At which share of In replaced by Al does the formation energy of GaIn3O6 (R3) reach -2.295 eV/atom, within 0.060 eV/atom? SevenNet-l3i5 calculations in SevenNet answer this. No setting other than 0, 33.3, 66.7 and 100 % can be run.

The first run, at 100 %, gives -2.713 eV/atom. Since the first run sat at the edge of the available settings and fell short of the target, the search can move in one direction only. 33.3 % comes next and yields -1.946 eV/atom.

Drawing a straight line through the last two points puts the target near 64 %. At 66.7 %, the nearest available setting, the value is -2.307 eV/atom. The result lies close enough to -2.295 eV/atom, within the tolerance, and the search is complete.